## Searching crystals that contain gallium for a given minimum direct gap

Using PBE in ABINIT, we go through 13 crystals that contain gallium one at a time, looking for a minimum direct gap of 3.646 eV within 0.100 eV.

The table lists the volume per atom of each candidate, as known from earlier calculations.

| candidate | volume per atom (Å³) |
|---|---|
| Al3GaSbAs2P (Amm2) | 24.349 |
| GaAl3N4 (Pm) | 10.932 |
| GaInP2 (R3m) | 23.652 |
| Sr2GaSbO6 (Fm-3m) | 12.657 |
| Cs2Ga2SO3 (R-3m) | 22.933 |
| Ga2AsP (P3m1) | 22.294 |
| AlGaIn2O6 (P-6m2) | 11.603 |
| Al5GaN6 (R3) | 10.836 |
| ScGa2InO6 (R3) | 11.294 |
| Ga3InN4 (P3m1) | 12.813 |
| ScGaO3 (R3c) | 10.943 |
| GaIn3P4 (P-43m) | 25.034 |
| Ga4AsP3 (Cm) | 21.558 |

The choice is guided by earlier results for crystals that contain gallium, in which those with a larger volume per atom mostly have a smaller minimum direct gap.

1. The first candidate is GaInP2, and its minimum direct gap comes out as 0.535 eV.
2. Since the result is below the target, we pick Al5GaN6, with a smaller volume per atom of 10.836 Å³. Result: 3.595 eV.

Close enough to 3.646 eV. This crystal is the one we were after.